We look for a minimum direct gap of 1.87 eV, within 0.06 eV, among 14 crystals of space group Pm that contain sulfur. The candidates are calculated one after the other with HSE06@PBE, run in GPAW. Before these calculations, each structure had been relaxed with r2SCAN.

The mean atomic mass of every candidate is known beforehand and is shown below.

| candidate | mean atomic mass (u) |
|---|---|
| MgCd3S4 | 61.22 |
| KAuH2S2 | 50.37 |
| Zr2As3S12N | 44.77 |
| Cd2Pb6Se5S3 | 122.44 |
| ZnCd3S4 | 66.36 |
| Zn3HgS4 | 65.62 |
| Hg2Pb6Se5S3 | 133.46 |
| Cd6TeSe3S2 | 91.92 |
| Mg3Zn2CdS6 | 42.37 |
| LiAuH2S2 | 45.01 |
| MgHg3S4 | 94.29 |
| Zn6TeSe3S2 | 68.41 |
| Zn2Cd2Se3S | 78.07 |
| Zn2Pb2Se3S | 101.77 |

Among crystals of space group Pm that contain sulfur, a higher mean atomic mass has mostly gone with a smaller minimum direct gap in earlier results. This helps us decide which candidate to try. The first candidate is Zn3HgS4, which gives 2.17 eV. Too high. To bring the value down, we move to a higher mean atomic mass. The next candidate is Zn2Cd2Se3S with 78.07 u, and it gives 1.82 eV. This is within the tolerance of the target, so this crystal is the one we were looking for.